This search concerns Li6CS (P-6m2): which biaxial strain in the (0001) plane brings its mean nearest-neighbour distance to 2.1772 Å, within 0.0020 Å? Each run is a calculation with AM05 in VASP. Calculations are possible at -1.5, 0, +1.5 and +3 % and at no other settings.

Starting at 0 %, the result is 2.1633 Å. As stretching a crystal usually moves its atoms apart, and the present result is too low, the setting +3 % lies on the appropriate side. Its run gives 2.1919 Å. A linear estimate through the two latest runs gives about +1.5 %. The run at the nearest setting, +1.5 %, yields 2.1773 Å. This is within the tolerance, and the search ends here.